Target: a longitudinal speed of sound of 6.183 km/s, within 0.200 km/s, among 9 crystals of space group Cmmm. Each candidate is calculated in turn with r2SCAN in the unnamed plane-wave code.

The table lists the known mean atomic mass of every candidate.

```
candidate    mean atomic mass (u)
TiSnO4                      38.43
TiGeO4                      30.75
Zn2CdCo6Si3                 56.75
Ti3NbN4                     36.57
Cs2Rb3KBr6                  86.73
TiSiO4                      23.32
TaW                        182.39
HfSnO4                      60.20
TaAl6W                      65.84
```

The choice is guided by earlier results for crystals of space group Cmmm: where the mean atomic mass is higher, the longitudinal speed of sound is mostly lower.

The longitudinal speed of sound of HfSnO4, the first candidate, comes out as 6.618 km/s. Too high, so we move to a higher mean atomic mass: TaAl6W, with 65.84 u, gives 6.366 km/s. With the target of 6.183 km/s met within tolerance, this crystal ends the search. In total, two runs were made.